At which share of Ge replaced by C does the mean nearest-neighbour distance of Si4Ge5Sn (Cm) reach 2.45 Å, within 0.03 Å? Calculations with optB88-vdW in CP2K answer this. Runs are possible only at 0, 20, 60, 80 and 100 %.

At 60 %, the first run yields 2.03 Å. Too low so far. To find the direction, we try 80 %. The result is 1.97 Å.

The last step went the wrong way. The next run is at 20 %, on the other side. It gives 2.26 Å. The direction was right, the step too short. So we continue to 0 %. The result is 2.45 Å. This is within the tolerance of the target, 2.45 Å. The search ends here, after four runs.